Which of 10 crystals of four elements has a transverse speed of sound of 3.102 km/s within 0.060 km/s? To answer this, the transverse speed of sound was calculated candidate by candidate using PET-OMat-S in UPET.

The candidates and their mean nearest-neighbour distances, as obtained in earlier calculations, are as follows.

```
candidate,structure,mean nearest-neighbour distance (Å)
LaAl2FeO6,Fm-3m,2.0301
Li2Y2MgSn,P-6m2,2.9628
GaInB6Sb8,Amm2,2.3568
Ga4SbAs2P,P-42m,2.4792
HfMn6Ge2Sn4,P6/mmm,2.6213
Ni2PdIrSi4,Pm,2.3535
TiTaRhRu,P4mm,2.6656
CoNiPd2Pt2,P2_1/m,2.6049
YScAlN3,P3m1,2.2283
Al2GaAsN2,P3m1,2.0340
```

Within crystals of four elements, earlier results link a larger mean nearest-neighbour distance to a lower transverse speed of sound in most cases. The candidates were chosen on this basis. For Al2GaAsN2, the first candidate, the calculated transverse speed of sound is 3.756 km/s. This is above the target, so a crystal with a larger mean nearest-neighbour distance was chosen next: Ni2PdIrSi4, whose mean nearest-neighbour distance is 2.3535 Å. It gives 3.096 km/s. With this result within the tolerance, the search is complete. It required two runs.